Looking through crystals that contain titanium for a given formation energy

I looked for a crystal among 16 crystals that contain titanium whose formation energy is -2.51 eV/atom, allowing 0.09 eV/atom either way, using r2SCAN in VASP 6.6.1 on one candidate at a time. From earlier calculations I already have the mean nearest-neighbour distance for every candidate, listed below.

```
candidate     structure  mean nearest-neighbour distance (Å)
TiTa5C6           P-3m1                                 2.22
CdTiO3           I4/mcm                                 2.03
Ti3Mo2N5         I4/mmm                                 2.12
ZrTiSi2          Pmc2_1                                 2.54
TiAlNiRu           P4mm                                 2.57
TiNbIr6           P-6m2                                 2.72
Zr2HfTiS6O2          C2                                 2.21
TiWSiC              R3m                                 2.24
Ti5Al3N8           C2/m                                 2.05
Ti2NbVO8           C222                                 1.95
TiPt3Si4             Pm                                 2.45
TiPbS3             P4mm                                 2.40
ZrTi3N4            C2/m                                 2.11
MgTi3        Cu3Au type                                 2.94
TiNbCN            P-6m2                                 2.08
TiNi2Sn         Heusler                                 2.63
```

I rely on a trend seen in earlier results for crystals that contain titanium: those with a larger mean nearest-neighbour distance mostly have a higher formation energy.

The first run, on ZrTiSi2, gives -0.86 eV/atom.

The result is too high. Next is Ti2NbVO8, whose mean nearest-neighbour distance is smaller at 1.95 Å, and it gives -3.08 eV/atom.

Going by a straight line through the last two results, the target lies near a mean nearest-neighbour distance of 2.10 Å. The closest remaining candidate is ZrTi3N4, at 2.11 Å, which gives -1.94 eV/atom.

Drawing a straight line through the two most recent results, the target corresponds to a mean nearest-neighbour distance of roughly 2.03 Å. Of the candidates left, CdTiO3 (2.03 Å) is nearest, and its result is -2.50 eV/atom.

I stopped here, since this crystal fits the target of -2.51 eV/atom.